For NiPtSi2 (P4mm), the strain along [100] under uniaxial stress is sought that gives a Fermi velocity of 5.733 ×10⁵ m/s to within 0.007 ×10⁵ m/s. Each setting is evaluated with r2SCAN in VASP. Runs can be carried out at 0, +1, +2 and +3 %, and at no other settings.

Starting at 0 %, the calculation returns 5.873 ×10⁵ m/s. Because the opening run at the extreme end of the range already produced a value above the target, the search could move in one direction only. At +1 % the result was 5.847 ×10⁵ m/s.

Further along in the same direction, at +2 %, the calculation gives 5.814 ×10⁵ m/s, as the previous step was too short. Since the last step did not go far enough, the setting is moved further in the same direction, to +3 %, where the result is 5.736 ×10⁵ m/s. In total four runs were needed, as this result falls within the tolerance.